**Selection of a crystal by elastic constant C33 from crystals of space group P4/mmm**

The aim was to find which of 14 crystals of space group P4/mmm had an elastic constant C33 of 211.8 GPa, within 10.0 GPa. The elastic constant C33 was calculated with PET-OMAD-S in UPET, one candidate at a time.

Values of the volume per atom, taken from earlier calculations, were available for all candidates and are listed below.

```
candidate   volume per atom (Å³)
GaInS2                      19.9
K2PtBr4                     33.1
Cs2AuPCl6                   26.5
Nb2SiN                      13.7
Cs2AuPBr6                   30.5
Al7Ga                       16.2
HgPtTeSe                    21.8
GaInTe2                     26.9
CaMg2AsN                    16.9
LiAgSe                      23.0
Al2CoRu                     12.3
AlCuPt2                     13.6
NaSc2CuTe4                  24.7
VPt                         13.8
```

Since earlier results for crystals of space group P4/mmm had mostly paired a larger volume per atom with a lower elastic constant C33, this relation was used to pick the next candidate.

The first candidate was Cs2AuPBr6, with an elastic constant C33 of 30.1 GPa.

The result fell short of the target, and HgPtTeSe, whose volume per atom was 21.8 Å³, was chosen for its smaller volume per atom. It gave 202.0 GPa.

This was the crystal that had been looked for, and the search ended.